For Ba2HfTiO6 (P4/mmm), the biaxial strain in the (001) plane is sought at which the mean nearest-neighbour distance equals 2.2098 Å within a tolerance of 0.0010 Å. The calculations use PBE in SIESTA. At settings other than -0.75, 0, +0.75 and +1.5 %, no runs could be done.

The search begins at -0.75 %, where the result is 2.1912 Å.

It is known that stretching a crystal usually moves its atoms apart. With the current value too low, the search therefore moves to +0.75 %, where the result is 2.2093 Å.

The result therefore agrees with the target of 2.2098 Å within the tolerance, and no further run is needed.